We searched for the biaxial strain in the (100) plane that brings the strain normal to the plane of WMo (Cmmm) to −0.66 % within 0.10 %, using PET-OMat-S in UPET 0.3.1. The calculations are limited to -2, -1, +1 and +2 %.

First result: 1.55 %, at −2 %. So far the result is too high, and a crystal that is stretched in a plane usually gets thinner across it. The search therefore moves to +1 %, with −0.71 %.

This lies close enough to the target of −0.66 %, and the search is complete after two runs. Interpolation between the runs gives about +0.93 % for exactly −0.66 %.